**Biaxial strain in the (110) plane and the maximum zone-centre phonon frequency without LO shift of CuPN2 (I-42d)**

This section asks one question. What biaxial strain in the (110) plane gives CuPN2 (I-42d) a maximum zone-centre phonon frequency without LO shift of 995.32 cm⁻¹, within 2.00 cm⁻¹? Runs with PBEsol in the unnamed code settle it. The available settings are -2.4, -1.6, -0.8 and 0 %. No others can be used.

First, a run at 0 %. It gives 976.34 cm⁻¹. The search started from an extreme setting. That run gave a value that was too low. All remaining settings therefore lie on one side. The next choice was −1.6 %, which gave 1000.13 cm⁻¹. Since the target lies between the results at −1.6 % and 0 %, we choose −0.8 %. This gives 988.25 cm⁻¹. Between the neighbouring settings −1.6 % and −0.8 %, the result passes the target of 995.32 cm⁻¹. Neither result is within the tolerance. The closest value is 1000.13 cm⁻¹, from −1.6 %. A straight line between the two points meets the target at about −1.28 %.